Which of 10 crystals of three elements has a longitudinal speed of sound of 3.284 km/s, within 0.200 km/s? I calculate the longitudinal speed of sound with SevenNet-l3i5+D3(BJ) in SevenNet, one candidate at a time.

I list below the known volume per atom of the candidates, as obtained in earlier calculations.

| candidate | volume per atom (Å³) |
|---|---|
| YPdSb (half-Heusler) | 23.2 |
| AlInO3 (Imma) | 10.1 |
| MgZn5O6 (R3) | 12.1 |
| Sc4GaN5 (R-3m) | 10.9 |
| Al4SbAs3 (P3m1) | 24.3 |
| CdSnO3 (R32) | 13.3 |
| KAuO2 (P2_1/c) | 16.2 |
| Al2AsP (P-4m2) | 21.4 |
| Sc4InN5 (R-3m) | 11.5 |
| Ga2InSb3 (P6_3mc) | 30.5 |

For crystals of three elements, earlier results link a larger volume per atom to a lower value of longitudinal speed of sound in most cases. I pick candidates with this in mind.

For MgZn5O6, the first candidate, the longitudinal speed of sound comes out as 5.997 km/s.

That is too high, so I take a crystal with a larger volume per atom next: YPdSb, whose volume per atom is 23.2 Å³. It gives 4.280 km/s.

A straight line through the last two results puts the target at a volume per atom of about 29.6 Å³. Of the candidates left, Ga2InSb3 comes nearest, with 30.5 Å³, and it gives 3.187 km/s.

With this crystal the search is complete after three runs.